## Screening crystals that contain selenium for minimum direct gap

Which of 12 crystals that contain selenium has a minimum direct gap of 2.51 eV, within 0.08 eV? Candidates are calculated one after another with r2SCAN in GPAW. Relaxed structures served as input, obtained beforehand with PBEsol. Each candidate's mean atomic mass, known beforehand, is given in the following table.

```
candidate    structure  mean atomic mass (u)
MgCd3Te2Se2         Pm                  96.8
Zn3BeSe4          P3m1                  65.1
Zn3Se2S           P3m1                  64.4
ZnCd3SeS3         P3m1                  72.2
Zn4SeS3             Pm                  54.6
MgCdSeS           Pmm2                  61.9
AlCuSe2          I-42d                  62.1
Sn6SeS5           Amm2                  79.3
CdPb2Se3         P-3m1                 127.3
RbK3Na4Se4       P-43m                  50.9
Pb6SeS5          P-3m1                 123.5
Mg3TeSeS          Imm2                  51.9
```

Among crystals that contain selenium, a higher mean atomic mass has mostly gone with a smaller minimum direct gap in earlier results, and the search uses this to choose.

Starting with ZnCd3SeS3 gives 1.23 eV. Since the result falls short of the target, RbK3Na4Se4 follows, its mean atomic mass being lower at 50.9 u. The result is 2.54 eV. Here the crystal that was looked for is found, and no further candidates are needed.